## Which of the crystals of space group Pm that contain sulfur has the wanted band gap

Using r2SCAN in GPAW, we calculate the band gap of 11 crystals of space group Pm that contain sulfur one at a time until one reaches 2.42 eV, within 0.09 eV. Before these calculations, the structures were relaxed with PBEsol, which is not the method used for the values themselves. The mean atomic mass is already known for every candidate and is listed below:

| candidate | mean atomic mass (u) |
|---|---|
| Cd4Se3S | 90 |
| Zn4TeSe2S | 72 |
| Zn4TeSeS2 | 67 |
| In4SeS3 | 79 |
| Cu4BiAs3S4 | 68 |
| Zn4SeS3 | 55 |
| Zn4Se3S | 66 |
| Hg4Se3S | 134 |
| Cd2Hg2Te3S | 130 |
| Ga4SeS3 | 57 |
| Al4SeS3 | 35 |

Since earlier results for crystals of space group Pm that contain sulfur show that a higher mean atomic mass mostly comes with a smaller band gap, we choose the next candidate with this in mind. For the first candidate, Cd2Hg2Te3S, the calculation gives 0.19 eV. Since the result is below the target, we turn to a crystal with a lower mean atomic mass, namely Zn4SeS3 (55 u). It gives 2.46 eV. This is the crystal we were looking for, so the search ends here after two runs.